## Finding the right maximum zone-centre phonon frequency without LO shift among crystals that contain scandium

Here the search runs over 10 crystals that contain scandium: the aim is a maximum zone-centre phonon frequency without LO shift of 662.3 cm⁻¹, within 20.0 cm⁻¹, and each candidate is calculated on its own with PET-OMat-S in UPET.

Previous calculations supply the bulk modulus of all the candidates, gathered in the table below.

| candidate | bulk modulus (GPa) |
|---|---|
| ScAlGa2N4 (R3m) | 212 |
| YSc2AlIn2N6 (Cm) | 126 |
| YSc4Al2N7 (Cm) | 150 |
| ScVInC (P-6m2) | 103 |
| ScAuP (P-62m) | 106 |
| Sc2Fe3Ru3C2 (P-4m2) | 167 |
| Sc3HfCu8 (R3m) | 108 |
| Sc2Al3InN6 (C2/m) | 136 |
| ScTlTe2 (R-3m) | 33 |
| Sc6SiSnB (P-6) | 78 |

Among crystals that contain scandium, a higher bulk modulus has usually gone hand in hand with a higher maximum zone-centre phonon frequency without LO shift. That pattern steers the search.

The first candidate is Sc2Al3InN6, with a maximum zone-centre phonon frequency without LO shift of 719.4 cm⁻¹. Too high, so we turn to a lower bulk modulus, choosing YSc2AlIn2N6 (126 GPa), which gives 659.4 cm⁻¹. That settles it: this is the crystal that meets the target of 662.3 cm⁻¹.